Matching a set mean nearest-neighbour distance across crystals of space group Pm

Candidates are calculated one after another until one has a mean nearest-neighbour distance of 2.13 Å, within 0.03 Å. The pool holds 16 crystals of space group Pm. The method is PBE in CP2K 2026.2.

The table gives the known mean atomic mass for every candidate.

| candidate | mean atomic mass (u) |
|---|---|
| ZrTi3Si2Ge2 | 55 |
| Si5GeSn2 | 56 |
| Ti4NbRuC3N3 | 39 |
| ZrHfNbNiSi4 | 67 |
| Si2GeN4 | 26 |
| HfPt3Si4 | 110 |
| ScRh6C2S2 | 68 |
| GaInTeS | 86 |
| HfMoO5 | 51 |
| Si4GeSnP8 | 39 |
| TiPt3Si3Ge | 99 |
| GaIn3Ag3Sb | 107 |
| Co3PtSi4 | 61 |
| Si5Ge5C2 | 44 |
| Ge5SnN8 | 42 |
| Pd2Pt2Si3Ge | 95 |

This search draws on earlier results for crystals of space group Pm. In those, the mean nearest-neighbour distance was mostly larger when the mean atomic mass was higher. The next candidate is chosen accordingly.

The search starts with ZrTi3Si2Ge2. The result is 2.56 Å.

This is above the target. The next candidate should have a lower mean atomic mass. The choice is Ti4NbRuC3N3 (39 u), which gives 2.11 Å.

This is the crystal sought. The search stops after two runs.